## Searching crystals that contain iridium for a wanted density of states near the Fermi level

In this part we want to find which of 12 crystals that contain iridium has a density of states near the Fermi level of 0.45 states/eV per atom, within 0.04 states/eV per atom. The density of states near the Fermi level is calculated for one candidate at a time with PBE in FLEUR.

The known mean atomic mass values of the candidates are these:

```
candidate           mean atomic mass (u)
FePtIr6 (P4/mmm)                   175.5
Mn2HgIr4Ge (R-3m)                  144.0
Mn3Al3IrSn (P-6m2)                  69.6
CaIrSO2 (P4/mmm)                    59.3
Ir4SiGe (P-6m2)                    144.9
Pt2Ir2SiGe3 (Pm)                   127.6
Co2Ir (I4/mmm)                     103.4
CuPdIr4 (P4/mmm)                   156.5
Al6CuIr (P-6m2)                     52.2
Ir3Si (Cu3Au type)                 151.2
Sr2TiIrS6 (I4/m)                    60.8
Co2IrSi6 (I4/mmm)                   53.2
```

To pick candidates, we used a trend from earlier results for crystals that contain iridium. There, a higher mean atomic mass mostly comes with a higher density of states near the Fermi level. For CuPdIr4, our first candidate, we get a density of states near the Fermi level of 1.40 states/eV per atom. The value is above the target, so we picked Al6CuIr, which has a lower mean atomic mass (52.2 u). Its result is 0.34 states/eV per atom. From a straight line through the last two results, the target lies at a mean atomic mass of about 63.0 u. The nearest candidate left is Sr2TiIrS6, with 60.8 u, giving 0.44 states/eV per atom. Since this is within the tolerance of the target, we can stop here.